At which strain along [010] under uniaxial stress does Ta3VO10 (Pm) have a volume per atom of 13.733 Å³, within 0.008 Å³? This is determined with PBE calculations in VASP. The available settings are limited to -3, -2, -1 and 0 %. No other values can be run.

At -2 %, the result is 13.627 Å³. The current value is too low, and stretching a crystal usually gives it more volume. The search therefore moves to -1 %. The result there is 13.680 Å³. A straight-line estimate gives about 0.0 %. The nearest setting, 0 %, yields 13.736 Å³. That meets the target within the tolerance. The search stops here after three runs.